**Finding a target volume per atom among crystals of space group Pnma**

Target: volume per atom equal to 14.0 Å³ within 1.0 Å³, among 14 crystals of space group Pnma. Method r2SCAN, code unnamed, one candidate per run. For guidance, the known mean atomic mass of every candidate is listed below.

\begin{tabular}{lr}
\hline
candidate & mean atomic mass (u) \\
\hline
TiSO5 & 22.8 \\
PtSi & 111.6 \\
TiPtSi & 90.3 \\
La3NbO7 & 56.5 \\
CsPbBr3 & 116.0 \\
CaCl2 & 37.0 \\
ScAlO3 & 24.0 \\
GaIr & 131.0 \\
CuSbS2 & 62.4 \\
LuTa3O9 & 66.3 \\
CsGeBr3 & 89.1 \\
AgSbSe & 102.9 \\
CsSnBr3 & 98.3 \\
NaMnPO4 & 24.7 \\
\hline
\end{tabular}

Previous results for crystals of space group Pnma say that a higher mean atomic mass mostly means a larger volume per atom, at least within this group. The search relies on that.

The calculated volume per atom of La3NbO7, the first candidate, is 15.1 Å³. That is above target. Next is CaCl2, with a lower mean atomic mass of 37.0 u. Result: 23.2 Å³. Contrary to the rule of thumb, CaCl2 lands further from the target, so more than mean atomic mass matters. Since the value is too high, a lower mean atomic mass is needed. TiSO5, with 22.8 u, gives 13.7 Å³. This crystal meets the target within the tolerance. Total: three runs.